## Screening crystals that contain molybdenum for Debye temperature

Which of 9 crystals that contain molybdenum has a Debye temperature of 474 K, within 6 K? Candidates are calculated one after another with MACE-MPA-0 in MACE.

Known values of the volume per atom from earlier calculations are collected for all candidates here.

| candidate | structure | volume per atom (Å³) |
|---|---|---|
| WMo5C6 | Amm2 | 10.281 |
| HfW2Mo3C6 | P3m1 | 10.676 |
| InMo4Se8 | F-43m | 21.825 |
| Pd3Rh5Mo | Imm2 | 14.684 |
| Ru3Mo | Cu3Au type | 14.471 |
| Ni2MoSi3 | R3m | 13.886 |
| FePt2Mo | P4/mmm | 14.752 |
| NbPt4MoSi6 | Pm | 15.018 |
| CrNi6Mo | P2_1/m | 11.584 |

For crystals that contain molybdenum, earlier results show that the Debye temperature is mostly lower where the volume per atom is larger. This rule guides which candidate comes next. A first calculation, for HfW2Mo3C6, yields 536 K. With the result too high, CrNi6Mo is chosen for its larger volume per atom of 11.584 Å³. It returns 483 K. Too high a value calls for a larger volume per atom. The candidate Ni2MoSi3, with 13.886 Å³, is calculated next and gives 399 K. No match was found. Judging by the results gathered and the rule used to steer the search, the expected volume per atom lies between 11.584 Å³ and 13.886 Å³, but none of the candidates not yet tried falls within it. Of the crystals computed, CrNi6Mo came closest, at 483 K.